This example asks at which pressure the maximum atomic spin moment of SrFe2PbO6 (P4/mmm) equals 2.43 μB, to within 0.01 μB. We answer it by calculations in Quantum ESPRESSO 7.5 with LDA. Calculations are available only at the following settings: 0, 2, 4 and 8 GPa.

We start at 0 GPa and obtain 2.45 μB. Since the first run already sat at one end of the range of settings and its value was too high, the remaining candidates all lie on one side of it. Of these, 2 GPa comes next, and it gives 2.43 μB. This is within the tolerance of the target, so the search ends here.